The task is to find which of 13 crystals that contain gallium has a formation energy of -0.96 eV/atom, within 0.07 eV/atom. The formation energy is computed with PBEsol in VASP, one candidate at a time. From earlier calculations, the volume per atom of each candidate is already known:

\begin{tabular}{lrr}
\hline
candidate & structure & volume per atom (Å³) \\
\hline
Ga3In2As4P & R3m & 24.321 \\
Al3GaCd2S8 & C2 & 22.090 \\
GaIn4As3P2 & Imm2 & 25.863 \\
YAl2Ga3N6 & P-4m2 & 11.985 \\
GaIn3As4 & R3m & 26.875 \\
Zr2GaInN4 & Cmmm & 11.813 \\
GaIn2SbAs2 & I-4m2 & 28.294 \\
GaAlP2 & P-4m2 & 20.297 \\
Li3AlGa2SO5 & P1 & 9.799 \\
AlGa2InAs4 & Cm & 24.070 \\
Al5GaP6 & P31m & 20.415 \\
GaB2PN2 & I-4m2 & 9.540 \\
NaGaGe2O6 & C2/c & 11.498 \\
\hline
\end{tabular}

For crystals that contain gallium, previous results indicate that the formation energy mostly rises with the volume per atom: a larger volume per atom tends to mean a higher formation energy. The choice of candidate follows this trend.

1. First up is GaIn2SbAs2, with a calculated formation energy of -0.15 eV/atom.
2. To bring the value down toward the target, we try a smaller volume per atom. GaAlP2, at 20.297 Å³, gives -0.49 eV/atom.
3. Too high. We move to a crystal with a smaller volume per atom, namely YAl2Ga3N6 (11.985 Å³), which gives -0.98 eV/atom.

This is close enough to the target, and the search among the candidates ends here after three runs.